Among 11 crystals that contain indium, I looked for one with a basal-plane Drude plasma energy of 6.7 eV (within 0.1 eV), calculating the candidates one after another with PBEsol in VASP 6.6.1. From earlier calculations, the Fermi velocity of each candidate is already known:

```
candidate,structure,mean Fermi velocity (×10⁵ m/s)
InCoAu2,P3m1,2.816
InAuPd2,P3m1,5.285
In2CuAg,P-3m1,10.448
InNiCu,I4mm,6.963
InAuPtSn,P3m1,8.834
InCuPd2,P4/mmm,6.468
GaInTe2,R-3m,9.371
InAgAuSn,P3m1,10.584
InCuAuSn,P3m1,10.679
InAgAu2,I-4m2,10.937
InPd2Sb,P-6m2,7.332
```

Since earlier results for crystals that contain indium show that a higher Fermi velocity mostly comes with a higher basal-plane Drude plasma energy, that relation is used to decide which candidate to try.

InAgAu2 was calculated first and gives a basal-plane Drude plasma energy of 7.9 eV. The result is too high, so a crystal whose Fermi velocity is lower comes next. That is InAuPtSn (8.834 ×10⁵ m/s), which gives 7.9 eV. As the result lies above the target, the search continues with InCuPd2, where the Fermi velocity is lower at 6.468 ×10⁵ m/s, and obtains 4.3 eV. The last two results, joined by a straight line, suggest a Fermi velocity of about 8.045 ×10⁵ m/s. That makes InPd2Sb the next choice, with 7.332 ×10⁵ m/s, and it returns 7.3 eV. Drawing a straight line through the two most recent results suggests a Fermi velocity near 7.159 ×10⁵ m/s, so the next candidate is InNiCu, with 6.963 ×10⁵ m/s, which yields 6.7 eV. This is the one we were after, which ends the search after five runs.